Finding the strain along [0001] under uniaxial stress that gives Ag (hcp) a chosen uniaxial stress

Our question concerns Ag (hcp): which strain along [0001] under uniaxial stress yields a uniaxial stress of -0.6 GPa within 0.1 GPa? We proceed by running PBE calculations in VASP. Calculations are available only at -1, -0.5, +0.5 and +1 %, so the answer has to be one of these settings.

The search opens with a run at +0.5 %, which gives 0.6 GPa. The value so far is too high. Since more stretching needs more tensile stress, the next setting to try is -1 %, which gives -1.2 GPa. A linear estimate based on the last two results gives about -0.50 %. The closest setting available is -0.5 %, and there the result is -0.6 GPa. The result is therefore acceptable and no further runs are needed.